### Setting the minimum direct gap of YPO4 (I4_1/amd): a search over thickness of a film with (110) faces

Calculations with r2SCAN in the unnamed code determine the thickness of a film with (110) faces at which YPO4 (I4_1/amd) has a minimum direct gap of 5.32 eV, to within 0.02 eV. Runs are available only at 4.9, 7.3, 9.7 and 12.2 Å.

At 9.7 Å the result is 5.45 eV. Above target, direction not yet known. A second run at 12.2 Å yields 5.51 eV. The last change took the value away from the target. At 4.9 Å, on the other side, the result is 5.09 eV. Between 4.9 Å and 9.7 Å lies the target. At 7.3 Å the value is 5.31 eV. This meets the target of 5.32 eV within tolerance, so no further runs are needed.

All runs described above are listed below in the order performed.

| thickness (Å) | minimum direct gap (eV) |
|---|---|
| 9.7 | 5.45 |
| 12.2 | 5.51 |
| 4.9 | 5.09 |
| 7.3 | 5.31 |